The task is to find the biaxial strain in the (001) plane that brings the maximum atomic spin moment of MgCo3Ni3Sn6 (Cmm2) to 0.620 μB, within 0.004 μB, with PBE calculations in CP2K. Before these calculations, the structures were relaxed with PBEsol. No settings other than -1.6, -0.8, 0, +0.8 and +1.6 % were accessible to the calculations.

The first run, at +0.8 %, gives 0.661 μB. This is too high, and a single run does not show which way to go, so a second run is made at -0.8 %. It gives 0.622 μB. The search thus ends after two runs, the target of 0.620 μB being met within the tolerance.